# Searching among crystals that contain zinc for a given effective electron mass

Which of 14 crystals that contain zinc has an effective electron mass of 0.12 mₑ, within 0.03 mₑ? The effective electron mass is calculated with LDA in CP2K, one candidate at a time. The crystal structures come from an earlier relaxation with r2SCAN. The minimum direct gap of the candidates, taken from earlier calculations, is listed below.

```
candidate,minimum direct gap (eV)
ZnAlInO4 (Imma),2.1
CaMg2ZnCd2S6 (Cm),1.8
Mg2ZnO3 (P-6m2),2.3
CsZnAs3O6 (R3),2.9
Zn5SeS4 (Imm2),1.6
Zn3Te2Se (P3m1),0.5
Zn2Cd3Sn3O8 (C2),1.1
KZnCO3F (P-6m2),1.1
Zn2Cd2HgS5 (R3m),0.4
Zn3AlInO6 (R3m),0.6
Zn2AlIn3O8 (R-3m),1.6
Zn6TeSe3S2 (Pm),0.8
MgZnO2 (P-3m1),1.8
ScZn3InO6 (R3m),1.0
```

Earlier results for crystals that contain zinc show that those with a larger minimum direct gap mostly have a larger effective electron mass. This guides the choice.

The first candidate is MgZnO2, with an effective electron mass of 0.29 mₑ. The value is too high, so Zn5SeS4 is tried next for its smaller minimum direct gap of 1.6 eV. It gives 0.14 mₑ. The search therefore ends here with the crystal sought.